We searched for the biaxial strain in the (001) plane that brought the density of Sr3Ru2SnO9 (Cmmm) to 6.27 g/cm³, within 0.01 g/cm³, using PBE calculations performed with VASP. The grid of settings comprised -1.5, -0.75, 0, +0.75 and +1.5 % only.

A first calculation was made at 0 % and gave 6.20 g/cm³.

Because stretching a crystal usually lowers its density, and the result up to that point was too low, −0.75 % was chosen next. It gave 6.27 g/cm³.

This agreed with the target of 6.27 g/cm³ within the tolerance, and no more runs were needed after two runs.